For WMo2 (CdI2 type), we look for the biaxial strain in the (0001) plane that brings the maximum zone-centre phonon frequency without LO shift to 233 cm⁻¹, within 1 cm⁻¹. Each setting is calculated with PBEsol, using VASP. Possible runs are restricted to the settings -1, -0.5, 0, +0.5 and +1 %.

A first calculation at 0 % gives 241 cm⁻¹.

The result lies above the target. To find the direction, a second point is calculated at -1 %. It gives 250 cm⁻¹.

From the last two results, a straight line meets the target at roughly +0.89 %. The run at +1 %, the closest available, gives 233 cm⁻¹.

That is close enough to the target 233 cm⁻¹, and the search ends after three runs.

The table below lists all runs described above, in the order in which they were made.

```
strain (%)  max. phonon at Γ, no LO shift (cm⁻¹)
0                                            241
-1                                           250
1                                            233
```